Using r2SCAN in VASP 6.6.1, runs at several settings of biaxial strain in the (001) plane are made until the density of MgZn2 (cubic Laves) lies within 0.01 g/cm³ of 5.54 g/cm³. Only the following settings are available: -3, -2, -1 and 0 %.

To begin, -1 % is tried, giving 5.43 g/cm³. Here the value is too low. It is known that stretching a crystal usually lowers its density, so -3 % is chosen next. The run gives 5.55 g/cm³. This is within the tolerance, so the search ends here.